The question addressed was at which biaxial strain in the (001) plane the volume per atom of NbVO5 (Pnma) attains 16.47 Å³, within 0.02 Å³. It was answered by PBEsol calculations performed with VASP 6.6.1. Calculations can be performed only at the following settings: 0, +1.2, +2.4 and +3.6 %.

The starting point was +1.2 %, for which 16.62 Å³ was found. So far the result is too high. It is known that stretching a crystal usually gives it more volume. Accordingly, 0 % is chosen as the next setting, and 16.46 Å³ is obtained. The target of 16.47 Å³ is thus met within the tolerance, and the search is ended after two runs. The setting at which exactly 16.47 Å³ would be obtained is estimated by interpolation at about +0.07 %.